The aim is to find the biaxial strain in the (100) plane at which MnFeNi2 (Cmmm) has a volume per atom of 11.02 Å³, to within 0.03 Å³. Runs are made with PBEsol in VASP. Only the following settings can be run: -1.2, 0, +1.2 and +2.4 %.

At 0 % the result is 10.81 Å³. The value so far is too low. Since stretching a crystal usually gives it more volume, the next setting should lie on the side that corrects this, so the next run uses +2.4 %. It gives 11.20 Å³. Drawing a straight line through the last two points puts the target near +1.3 %. We run at +1.2 %, the closest setting, and get 11.00 Å³. Since this lies within the tolerance, the setting is accepted and the search ends.